Which of 10 crystals of space group Fm-3m has an elastic constant C11 of 386.0 GPa, within 10.0 GPa, was determined by calculating the elastic constant C11 of the candidates one by one with PBEsol in VASP.

Values of the mean nearest-neighbour distance are available from earlier calculations for all candidates and are collected in the following table.

| candidate | mean nearest-neighbour distance (Å) |
|---|---|
| Cs2AlAgF6 | 2.1493 |
| Sr2VAlO6 | 2.0426 |
| LaLuAl2O6 | 2.0127 |
| BaCaTi2O6 | 2.1222 |
| CaTi2SnO6 | 2.0978 |
| Cs2GaAgF6 | 2.2121 |
| Cs2YAgF6 | 2.3999 |
| Ni7Au | 2.5176 |
| Cs2SnCl6 | 2.7199 |
| Cs2InAgF6 | 2.3452 |

The choice of the next candidate was based on earlier results for crystals of space group Fm-3m, according to which a larger mean nearest-neighbour distance is mostly accompanied by a lower elastic constant C11.

The first candidate was Cs2InAgF6, for which an elastic constant C11 of 68.1 GPa was obtained. Since the value fell short of the target, LaLuAl2O6, with a smaller mean nearest-neighbour distance of 2.0127 Å, was calculated next, yielding 384.9 GPa. This crystal matches the target of 386.0 GPa within the tolerance and was accordingly taken as the result of the search.